## Which of the crystals that contain gallium has the wanted effective electron mass?

Which of 10 crystals that contain gallium has an effective electron mass of 0.481 mₑ, within 0.020 mₑ? We calculate the effective electron mass with PBE in Quantum ESPRESSO, one candidate at a time. The table below gives the minimum direct gap for each candidate, taken from earlier calculations.

| candidate | structure | minimum direct gap (eV) |
|---|---|---|
| Al4GaAs5 | R3m | 1.1 |
| YGa4N5 | Immm | 0.6 |
| LiGaF4 | P-43m | 5.6 |
| Zn2Ga2O5 | P6_3/mmc | 1.0 |
| LaYGa2O6 | R32 | 3.6 |
| YAl3Ga2N6 | P3m1 | 2.2 |
| Al7GaN8 | P3m1 | 3.4 |
| GaBiO3 | cubic perovskite | 1.9 |
| YSc2GaN4 | P4mm | 0.5 |
| ScGaSi2O7 | C2 | 4.0 |

Among crystals that contain gallium, a larger minimum direct gap has mostly gone with a larger effective electron mass in earlier results. This guides which candidate to try next.

First, YGa4N5 is calculated, with a result of 0.383 mₑ.

The value is too low. Al4GaAs5, whose minimum direct gap is larger at 1.1 eV, comes next and gives 0.085 mₑ.

Contrary to the rule of thumb, Al4GaAs5 takes us away from the target. More than the minimum direct gap is at play, so the search continues. Since the result is below the target, the next candidate should have a larger minimum direct gap. We choose LaYGa2O6 (3.6 eV), which gives 0.488 mₑ.

The result is within the tolerance, so this is the crystal we were looking for.